Among 9 crystals that contain nitrogen, the aim was to find one with a shear modulus of 91 GPa, within 5 GPa. Each candidate was calculated separately with PET-OMat-S in UPET. The following table gives the formation energy of the candidates, which had been calculated earlier.

```
candidate  structure  formation energy (eV/atom)
W3Mo2N5           Cm                       −0.29
TaNb4N5         C2/m                       −0.94
YSc3InN5        Cmcm                       −1.42
Ta2NbN3        P-6m2                       −0.95
ScGa2N3         P3m1                       −0.84
V4WCN4          P3m1                       −0.89
SnPbSbN         P3m1                        0.20
Ni3RuN          C2/m                        0.15
Si5SnN8           Pm                       −0.83
```

For crystals that contain nitrogen, earlier results had shown that a higher formation energy mostly went with a lower shear modulus. The next candidate was chosen with this in mind.

First, TaNb4N5 was calculated, giving a shear modulus of 104 GPa.

This was too high, so a crystal with a higher formation energy was chosen next: Si5SnN8, whose formation energy was −0.83 eV/atom. It gave 88 GPa.

Since this was close enough to 91 GPa, this crystal was the one looked for and the search ended after two runs.